The goal is a volume per atom of 21.3 Å³ for Sc2ZrAs2S2 (Pmmm), within 0.1 Å³, by adjusting the biaxial strain in the (010) plane. The runs below were done with LDA in SIESTA 5.4.2. Runs can be set up at -3, -1.5, 0, +1.5 and +3 %, but not at any setting other than these.

Starting at −1.5 %, the calculation gives 19.7 Å³. So far the result is too low, and because stretching a crystal usually gives it more volume, the search moves to 0 %. That run gives 20.2 Å³. The linear estimate from the last two runs is about +3.3 %. The nearest setting I can use is +3 %, and it gives 21.3 Å³. This result is close enough to 21.3 Å³, and the search ends after three runs.

For reference, the table below lists every run from above in the order they were run.

| strain (%) | volume per atom (Å³) |
|---|---|
| −1.5 | 19.7 |
| 0 | 20.2 |
| 3 | 21.3 |